Calculations with SevenNet-l3i5 in SevenNet determine which biaxial strain in the (001) plane brings the maximum zone-centre phonon frequency without LO shift of Sr2AsF (P4/mmm) to 228 cm⁻¹, within 3 cm⁻¹. The available settings are restricted to -3, -2, -1 and 0 %.

The first run, at 0 %, gives 212 cm⁻¹. Because the starting setting lies at the edge of the range and its result is too low, the remaining settings all lie on one side. Of these, -2 % is run next and yields 246 cm⁻¹. The last two runs define a straight line that meets the target at about -0.9 %. At -1 %, the nearest setting available, the result is 229 cm⁻¹. This is within the tolerance of the target, and the search stops after three runs.